Suppose we want the mean nearest-neighbour distance of LaY (P3m1) to be 3.5969 Å, within 0.0008 Å. At which shear strain between [1-100] and [11-20] does this happen? We find out through calculations with PBE, run in the unnamed plane-wave code. Only 0, +0.75, +1.5 and +2.25 % are available as settings for the runs, and any answer must be chosen from among them.

The first run is made at 0 % and gives a value of 3.5988 Å.

Since the first run sat at the edge of the available settings and its value was too high, all remaining candidates lie on one side. Of these, +0.75 % comes next, and it gives 3.5947 Å. Here the search ends without a match. The settings 0 % and +0.75 % sit next to each other, and the target 3.5969 Å falls between their results, but both miss it by more than the tolerance allows. The nearest is 0 %, which gives 3.5988 Å, and drawing a straight line between the two results suggests the target would be met at about +0.35 %.